We asked at which biaxial strain in the (001) plane the maximum zone-centre phonon frequency without LO shift of BeO (P4_2/mnm) reaches 968 cm⁻¹, to within 1 cm⁻¹, and answered this with PBEsol calculations in the unnamed plane-wave code. The setting can take only the values -2, -1, 0, +1 and +2 %, and no other values were available for the calculations.

At -1 %, the first calculation yields 972 cm⁻¹. This lies above the target. To learn in which direction the value changes, a second run was made at +1 %, giving 962 cm⁻¹. Fitting a straight line to the last two points gives an estimate of about -0.2 %. The next run is at the nearest available setting, 0 %, and gives 968 cm⁻¹. This value is close enough to the target of 968 cm⁻¹, and no further runs are needed.